Goal: find the biaxial strain in the (100) plane at which the minimum direct gap of Mo4Se3S5 (Cm) reaches 1.36 eV, within 0.01 eV. We run r2SCAN+D3(BJ) calculations in GPAW 26.7.0. The only settings we can calculate are -3.6, -2.4, -1.2 and 0 %.

At 0 % the calculation returns 1.45 eV.

The first run sits at an end of the available settings and comes out too high. That leaves settings on one side only. Next is -1.2 %, which gives 1.44 eV.

The last step goes the right way but not far enough. We move on to -2.4 % and get 1.36 eV.

The result falls within the tolerance, and the search ends.